Finding the share of Ni replaced by Pt at which TiNiSi (half-Heusler) reaches a target volume per atom

To find the share of Ni replaced by Pt that gives TiNiSi (half-Heusler) a volume per atom of 16.5 Å³ (within 0.1 Å³), I ran a series of PET-OMat-S calculations in UPET 0.3.1. The set of settings is fixed at 0, 25, 50, 75 and 100 %, and runs outside that set are not possible.

I started at 50 %, which gives 15.8 Å³. Too low so far. To see which way the value moves, a second run at 25 % is needed, and it gives 15.1 Å³. The linear estimate from the last two runs is about 75 %. The nearest setting I can use is 75 %, and it gives 16.4 Å³. That falls within the tolerance around the target, which ends the search.